Suppose we need the volume per atom of ZrN (rock salt) to be 12.00 Å³, within 0.03 Å³. Calculations with PET-OMAD-S in UPET tell us which biaxial strain in the (001) plane achieves this. Calculations are available only at the following settings: 0, +1, +2 and +3 %.

At 0 %, the first run gives 11.78 Å³. The value so far is too low. Since stretching a crystal usually gives it more volume, the next setting to try is +2 %, which gives 12.17 Å³. The last two runs, joined by a straight line, suggest about +1.1 %. We therefore try +1 %, the nearest available setting, which gives 11.98 Å³. With that, the target is met within the tolerance, and the search ends.